This section determines the pressure at which Ti2SnPbO6 (P4/mmm) has a density of 7.25 g/cm³, within 0.01 g/cm³, using PBEsol in the unnamed plane-wave code. Runs are restricted to 0, 1.5, 3, 4.5 and 6 GPa, and no intermediate settings can be computed.

With the first setting, 0 GPa, the value is 7.19 g/cm³.

So far the value is too low. Since pressure raises the density, the next setting lies on the side that corrects this, and 3 GPa gives 7.30 g/cm³.

Drawing a straight line through the last two results puts the target near 1.6 GPa, so the next run is at 1.5 GPa. It gives 7.25 g/cm³.

Since the result falls within the tolerance of the target, the search ends.